Calculations with PBE in VASP, one candidate at a time, look for a density of 10.955 g/cm³ within 0.200 g/cm³ among 9 crystals of space group P4/mmm that contain molybdenum. Already known mean atomic mass per candidate:

<table>
<tr><th>candidate</th><th>mean atomic mass (u)</th></tr>
<tr><td>Ba2VMoO6</td><td>51.75</td></tr>
<tr><td>MoTeSe6</td><td>87.17</td></tr>
<tr><td>W2MoO9</td><td>50.64</td></tr>
<tr><td>CrMoO6</td><td>30.49</td></tr>
<tr><td>NbMoN2</td><td>54.22</td></tr>
<tr><td>RuMo</td><td>98.51</td></tr>
<tr><td>MoTeS6</td><td>51.99</td></tr>
<tr><td>NbMo</td><td>94.43</td></tr>
<tr><td>MoTeO6</td><td>39.94</td></tr>
</table>

Earlier results for crystals of space group P4/mmm that contain molybdenum show that a higher mean atomic mass mostly goes with a higher density. This guides the choice of candidates. Candidate 1 is NbMo, with a density of 9.113 g/cm³. Since the target is undershot, the next candidate is RuMo, whose mean atomic mass is higher at 98.51 u, and it returns 11.039 g/cm³. Match found after two runs: this crystal meets 10.955 g/cm³ within tolerance.